Screening crystals that contain nitrogen for a target band gap

This section reports on a search among 12 crystals that contain nitrogen for one with a band gap of 1.01 eV, with a tolerance of 0.10 eV. Each candidate is calculated in turn with HSE06 in VASP. Prior to these calculations, the crystal structures had been relaxed with r2SCAN+rVV10. The mean atomic mass of each candidate is already known and is listed in the following table.

| candidate | structure | mean atomic mass (u) |
|---|---|---|
| B4PN3 | Imm2 | 15 |
| Ga2PN | Amm2 | 46 |
| B3AsN2 | R32 | 23 |
| B2PN | Amm2 | 17 |
| GaB2N3 | Amm2 | 22 |
| InBN2 | Pmm2 | 38 |
| GaBPN | Pmm2 | 31 |
| B4PN3 | Amm2 | 15 |
| Al2PN | Amm2 | 25 |
| ScBN2 | Pmm2 | 21 |
| GaB2N3 | Cmcm | 22 |
| Al2B2SbN3 | P-6m2 | 30 |

Among crystals that contain nitrogen, earlier results indicate that a higher mean atomic mass mostly goes with a smaller band gap. The selection of candidates is guided accordingly.

1. The first candidate is B3AsN2, whose band gap comes out as 1.93 eV.
2. The result lies above the target. Accordingly, Al2B2SbN3 was selected, whose mean atomic mass of 30 u is higher. Its calculation yielded 0.00 eV.
3. A straight line through the last two results places the target at a mean atomic mass of about 26 u. Of the remaining candidates, Al2PN comes nearest, at 25 u, and it gave 1.00 eV.

This crystal is therefore the one sought, and the search is concluded after three runs.